# Searching crystals of two elements for a target Fermi velocity

There are 13 crystals of two elements to choose from. We want a Fermi velocity of 3.231 ×10⁵ m/s, with a tolerance of 0.200 ×10⁵ m/s. FLEUR MaX-R8.1 computes one candidate at a time with PBEsol. The structures used here come from a relaxation with PBE+D3(BJ). We already know the mean atomic mass of every candidate. The table lists these values.

```
candidate          mean atomic mass (u)
BiSe (rock salt)                 143.98
MoN (I4/mmm)                      54.98
NbS2 (CdI2 type)                  52.34
ZrTe2 (CdI2 type)                115.47
VSe2 (CdI2 type)                  69.63
CuCl2 (fluorite)                  44.82
NbS2 (R-3m)                       52.34
AgF2 (fluorite)                   48.62
PtTe2 (CdI2 type)                150.09
AuO2 (fluorite)                   76.32
VS2 (CdI2 type)                   38.35
TiS2 (CdI2 type)                  37.33
CuCl2 (R-3m)                      44.82
```

Among crystals of two elements, a higher mean atomic mass mostly goes with a higher Fermi velocity. Earlier results show this. We use it to pick the next candidate.

1. The first calculation is for CuCl2 (R-3m). It yields 1.376 ×10⁵ m/s.
2. The result lies below the target. So we move to a higher mean atomic mass. AuO2, with 76.32 u, gives 3.280 ×10⁵ m/s.

This crystal fits. The search is complete after two runs.